For GaAlN2 (P3m1), the strain along [0001] under uniaxial stress giving a density of 4.644 g/cm³, to within 0.004 g/cm³, was sought through a series of calculations with PBE in VASP 6.6.1. At no setting other than -1.5, -0.75, 0, +0.75 and +1.5 % was a run possible.

The run at 0 % came first and gave 4.624 g/cm³.

The value so far was too low. Since stretching a crystal usually lowers its density, the next run used -0.75 %, which gave 4.645 g/cm³.

The result lay within the tolerance around the target of 4.644 g/cm³, so no further run was made.